### Finding the strain along [0001] under uniaxial stress at which AlGa3O6 (R3) reaches a given maximum zone-centre phonon frequency without LO shift

At what strain along [0001] under uniaxial stress does the maximum zone-centre phonon frequency without LO shift of AlGa3O6 (R3) reach 682.75 cm⁻¹, to within 0.60 cm⁻¹? We answer this with calculations using PBEsol in VASP 6.6.1. Only the settings -0.75, 0, +0.75 and +1.5 % are open to calculation, so the search proceeds over this list alone.

We begin at 0 % and obtain 686.64 cm⁻¹.

That lies too high, but with only one result we cannot yet tell which way to move. A second run at +0.75 % gives 682.40 cm⁻¹.

The result is within the tolerance of the target, so we stop here, having made two runs.